The question is which of 15 crystals of the NiAs type has a density of 5.468 g/cm³, within 0.300 g/cm³. Candidates were calculated one after another with PW91 using SIESTA 5.4.2.

The following table gives the known mean atomic mass of every candidate.

| candidate | mean atomic mass (u) |
|---|---|
| PtSn | 156.90 |
| AlRh | 64.95 |
| NiSb | 90.23 |
| ZrTe | 109.41 |
| AlAg | 67.43 |
| LiAg | 57.41 |
| MoN | 54.98 |
| IrSn | 155.47 |
| PdSi | 67.25 |
| VN | 32.47 |
| NiAs | 66.81 |
| AlCu | 45.26 |
| SiC | 20.05 |
| NbP | 61.94 |
| SiGe | 50.36 |

The selection was guided by earlier results for crystals of the NiAs type, in which a higher mean atomic mass is mostly accompanied by a higher density.

1. For IrSn, the first candidate, the calculation gave 12.867 g/cm³.
2. Too high a result led to the choice of a crystal with a lower mean atomic mass, namely AlCu (45.26 u), which yielded 5.421 g/cm³.

The result matches the target of 5.468 g/cm³, and the search among the crystals was ended.